Using VASP with PBEsol, we search for the share of Si replaced by Ge at which the density of Si2SnC3 (P3m1) equals 5.1 g/cm³ to within 0.1 g/cm³. Only the following settings can be computed: 0, 16.7, 50, 83.3 and 100 %.

At 100 %, the first calculation yields 6.3 g/cm³.
Too high at the first, end-of-range setting. That leaves settings on one side only. The next, 50 %, gives 5.6 g/cm³.
A straight line through the last two runs reaches the target at about 14 %. The nearest setting available is 16.7 %, which gives 5.1 g/cm³.
Since this falls within the tolerance, the search ends after three runs.